## Rh (fcc): setting the mean nearest-neighbour distance by share of Rh replaced by Pt

The question is which share of Rh replaced by Pt brings the mean nearest-neighbour distance of Rh (fcc) to 2.743 Å, within 0.005 Å. Calculations with PBEsol in the unnamed plane-wave code answer it. Runs are possible only at 0, 37.5, 62.5, 75 and 100 %.

At 100 %, the first result is 2.770 Å. The first setting lay at the edge of the range. The resulting value was too high. The search could only continue in one direction. It continued with 75 %. The value there is 2.746 Å. This is within the tolerance. The search ends.